### Effective hole mass among crystals of space group P4/mmm that contain bromine

Among 9 crystals of space group P4/mmm that contain bromine, the one sought has an effective hole mass of 0.23 mₑ, allowing 0.01 mₑ. Its effective hole mass is obtained candidate by candidate with r2SCAN in VASP.

Earlier calculations give the minimum direct gap of each candidate, as listed below.

| candidate | minimum direct gap (eV) |
|---|---|
| Cs2BrCl | 5.4 |
| Cs2CdPbBr6 | 2.5 |
| CsRbPb2Br6 | 2.0 |
| CsPbBr2Cl | 2.1 |
| CsGeIBr2 | 0.6 |
| CsSnBrCl2 | 0.7 |
| CsPbIBr2 | 1.8 |
| CsPbI2Br | 1.7 |
| CsSnIBr2 | 0.5 |

Earlier results for crystals of space group P4/mmm that contain bromine show that those with a larger minimum direct gap mostly have a larger effective hole mass. This guides the choice among the candidates. For CsSnBrCl2, the first candidate, the calculation gives 0.08 mₑ. The value is below the target. A candidate with a larger minimum direct gap, CsPbI2Br at 1.7 eV, gives 0.16 mₑ. From a linear estimate the target lies near a minimum direct gap of 2.6 eV. Among the candidates left, Cs2CdPbBr6 at 2.5 eV is closest. It returns 0.23 mₑ. The answer is Cs2CdPbBr6, whose result of 0.23 mₑ meets the target after three runs.